## A target surface energy among films with (10-10) faces

Among 8 films with (10-10) faces, I searched for one whose surface energy is 0.6 J/m² to within 0.1 J/m². Each candidate was calculated separately with MACE-MPA-0 in MACE 0.3.16.

For each candidate, the mean nearest-neighbour distance from earlier calculations is as follows.

\begin{tabular}{lrrr}
\hline
candidate & crystal structure & film & mean nearest-neighbour distance (Å) \\
\hline
MnNiTe2(10-10) & P-3m1 & 3.5 Å & 2.69 \\
Zr3C2N(10-10) & P-31m & 4.9 Å & 2.15 \\
ZrTa2C3(10-10) & P-3m1 & 5.5 Å & 2.05 \\
V2AlC(10-10) & P6\_3/mmc & 5.0 Å & 2.14 \\
PtBi2(10-10) & P31m & 5.8 Å & 2.73 \\
Cr2AlC(10-10) & P6\_3/mmc & 7.4 Å & 2.09 \\
Al2GaB3N6(10-10) & P31m & 8.6 Å & 1.60 \\
Ti2NCl(10-10) & P-3m1 & 5.3 Å & 2.22 \\
\hline
\end{tabular}

Among films with (10-10) faces, earlier results indicate that a larger mean nearest-neighbour distance usually comes with a lower surface energy. This tells me which candidate to try.

Starting candidate: ZrTa2C3(10-10), result 3.4 J/m². The result is above the target. Next came PtBi2(10-10), with a larger mean nearest-neighbour distance of 2.73 Å, which gave 0.6 J/m². This is the crystal the search was meant to find, and no further candidates need checking.